The question is which biaxial strain in the (001) plane brings the minimum direct gap of BaSrTi2O6 (P4/mmm) to 3.396 eV, within 0.004 eV. Runs with HSE06 in VASP 6.6.1 are used to find it. Structural relaxation preceded these calculations and was done with r2SCAN. Runs could be carried out at -0.8, 0, +0.8 and +1.6 % and at no other setting.

At 0 %, the result is 3.474 eV. Since the value is too high and one run gives no direction, the next run is at −0.8 %. It yields 3.487 eV. The search must go the other way. The run at +0.8 % gives 3.433 eV. Following a straight line through the two latest results, the target should lie near +1.90 %. The run is made at +1.6 % and yields 3.398 eV. With this result, the target of 3.396 eV is met within the tolerance. The search is complete.

The table that follows records each run in the sequence in which it was performed.

| strain (%) | minimum direct gap (eV) |
|---|---|
| 0 | 3.474 |
| −0.8 | 3.487 |
| 0.8 | 3.433 |
| 1.6 | 3.398 |